Picking one of the crystals that contain germanium by its band gap

Here the question is which crystal among 11 crystals that contain germanium reaches a band gap of 0.627 eV, within 0.100 eV. We calculate the band gap candidate by candidate with PBEsol in GPAW. Before these calculations, all structures were relaxed with a different method, HSE06.

To guide the choice, the table below lists the mean atomic mass of each candidate, which is already known.

```
candidate              mean atomic mass (u)
GeO2 (I-42d)                           34.9
SiGeO4 (F-43m)                         27.5
GeC (P6_3mc)                           42.3
MgGeSbAs (I2_12_12_1)                  73.4
BeGeN2 (I-42d)                         27.4
HfGeO4 (I4_1/a)                        52.5
HfGeN2O (Cc)                           59.0
Be2GeSnAs4 (I-4)                       63.6
MgGeAs2 (I-42d)                        61.7
ZrGeO4 (I4_1/a)                        38.0
ZrGe2O6 (P-31m)                        36.9
```

The choice of candidates is guided by earlier results for crystals that contain germanium, in which a higher mean atomic mass mostly comes with a smaller band gap. The calculation for GeC, our first candidate, yields 2.119 eV. Too high. A crystal with a higher mean atomic mass should bring us closer, so we try HfGeN2O with 59.0 u, which gives 3.437 eV. The rule of thumb fails for HfGeN2O, whose result lies further from the target than before. The mean atomic mass alone does not settle the matter, and we carry on. Since we are above the target, the next candidate should have a higher mean atomic mass. We choose MgGeSbAs, whose mean atomic mass is 73.4 u, and get 0.255 eV. The result lies below the target. Following the rule of thumb, we pick a crystal whose mean atomic mass is lower, namely Be2GeSnAs4 (63.6 u), and obtain 0.646 eV. This matches the target of 0.627 eV, so the search stops after four runs.